We search 8 crystals that contain hafnium for one with an elastic constant C33 of 198.8 GPa, within 10.0 GPa, and calculate the elastic constant C33 with PBEsol in the unnamed plane-wave code for one candidate at a time. Earlier calculations provide the volume per atom of each candidate, listed below.

| candidate | structure | volume per atom (Å³) |
|---|---|---|
| HfTiCN | P4mm | 10.84 |
| HfTaC | R3m | 14.71 |
| Ba2HfNbO6 | P4/mmm | 13.95 |
| Hf2Al3Ir | R-3m | 16.41 |
| Hf2TaSi2 | P4/mbm | 16.80 |
| ZrHfCO | P4/mmm | 12.02 |
| HfGeSe4 | I4_1/a | 22.27 |
| HfMoSi | P-62m | 16.13 |

Earlier results for crystals that contain hafnium show that those with a larger volume per atom mostly have a lower elastic constant C33, and this guides the choice.

1. The first candidate is ZrHfCO, and its elastic constant C33 comes out at 576.7 GPa.
2. To bring the value down, we take HfGeSe4, a crystal with a larger volume per atom of 22.27 Å³. The result is 132.3 GPa.
3. Too low. We therefore turn to Hf2TaSi2, whose volume per atom is smaller at 16.80 Å³, and obtain 246.6 GPa.

With three runs complete, we find no crystal that meets the goal of 198.8 GPa. The data and the guiding rule call for a volume per atom from 16.80 Å³ to 22.27 Å³, and no untried candidate lies in that window. The closest we get is 246.6 GPa, for Hf2TaSi2.